# Determination of the biaxial strain in the (001) plane that gives PdTe (rock salt) a prescribed Fermi velocity

This entry determines the biaxial strain in the (001) plane at which PdTe (rock salt) attains a Fermi velocity of 9.995 ×10⁵ m/s, within a tolerance of 0.010 ×10⁵ m/s. The calculations use r2SCAN+rVV10 and were run in VASP. Only the settings 0, +0.5, +1 and +1.5 % are accessible to calculation.

The first run, at 0 %, gives 10.057 ×10⁵ m/s. The next run uses +1 % and gives 9.930 ×10⁵ m/s. It was chosen because the first run, at a setting at one end of the range, had given a value that was too high, which left only settings on one side. On a linear estimate from the preceding two runs, the target should be met near +0.49 %. The next run is at +0.5 %, the nearest setting available, and gives 9.994 ×10⁵ m/s. The result is thus close enough to the target, and the search is complete after three runs.